Tuning the minimum direct gap of SrMnSbF (P4/nmm) by strain along [001] under uniaxial stress

Find the strain along [001] under uniaxial stress at which SrMnSbF (P4/nmm) has a minimum direct gap of 0.550 eV, within 0.008 eV. The runs use PBEsol in GPAW. We may compute the crystal at -3, -1.5, 0, +1.5 and +3 % and at no other setting.

We begin at 0 % and obtain 0.486 eV. This is too low, and one run cannot show which way to go, so a second run is made at -1.5 %. It gives 0.526 eV. A linear estimate gives about -2.4 %. The nearest setting that can be run is -3 %. It gives 0.564 eV. The search ends without a match: -3 % and -1.5 % are neighbouring settings whose results bracket 0.550 eV, yet both miss the tolerance. Closest is -3 % (0.564 eV). Linear interpolation places 0.550 eV at about -2.4 %.

The complete sequence of runs is given in the table that follows.

| strain (%) | minimum direct gap (eV) |
|---|---|
| 0 | 0.486 |
| -1.5 | 0.526 |
| -3 | 0.564 |